At which strain along [010] under uniaxial stress does the effective electron mass of ZnCdW2O8 (P2) come to 1.67 mₑ, within 0.01 mₑ? Calculations with PBEsol, run in SIESTA 5.4.2, are used to settle this. No runs can be made between the listed settings, which are 0, +1, +2 and +3 %.

A first calculation at 0 % yields 1.79 mₑ. With the starting setting at the edge of what is available and its result above the target, the search can only proceed in one direction. It moves to +1 %, where the calculation returns 1.67 mₑ. Since the result falls inside the tolerance, the search is complete after two runs.